We want to find the biaxial strain in the (0001) plane at which BiSbTeSe2 (R3m) has a density of 7.04 g/cm³, give or take 0.01 g/cm³. To get there we run PBE+D3(BJ) calculations in VASP. The list of possible settings is short: -1.5, -0.75, 0, +0.75 and +1.5 %. Nothing outside that list can be run.

Starting at 0 %, we get 7.09 g/cm³. Here the physics tells us where to go: stretching a crystal usually lowers its density. Our value is too high, so we step to +0.75 % and get 7.04 g/cm³. This result is close enough to the target of 7.04 g/cm³, which ends the search.